Screening of crystals of space group Pmm2 that contain antimony for a target bulk modulus

We searched 12 crystals of space group Pmm2 that contain antimony for a crystal whose bulk modulus equals 46.2 GPa to within 1.0 GPa, calculating one candidate at a time with PBEsol in GPAW 26.7.0. The volume per atom of each candidate, known from earlier calculations, is listed below.

```
candidate   volume per atom (Å³)
B4SbAsP2                    13.5
Al2In2Sb3P                  29.1
Al4SbAsP2                   23.0
Al8SbAs7                    23.7
AlGaSbAs                    25.8
Ga4SbAs3                    24.3
GaIn3Sb4                    32.8
GaBSbAs                     20.3
Al4SbAs3                    24.4
GaInSbAs                    28.4
AlBSbAs                     20.5
AlIn3Sb4                    32.8
```

For crystals of space group Pmm2 that contain antimony, previous results indicated that a larger volume per atom was mostly accompanied by a lower bulk modulus. This trend was used to choose the next candidate. The first candidate was Ga4SbAs3, for which the bulk modulus came out as 63.9 GPa. The result was too high, so a crystal with a larger volume per atom was chosen next: GaInSbAs, with a volume per atom of 28.4 Å³. It gave 54.3 GPa. The value was above the target. A crystal with a larger volume per atom, Al2In2Sb3P at 29.1 Å³, was calculated next and yielded 54.3 GPa. Since the value exceeded the target, the next candidate had a larger volume per atom. This was GaIn3Sb4 (32.8 Å³), which gave 45.8 GPa. This matched the target of 46.2 GPa within the tolerance, so this crystal was the one being looked for.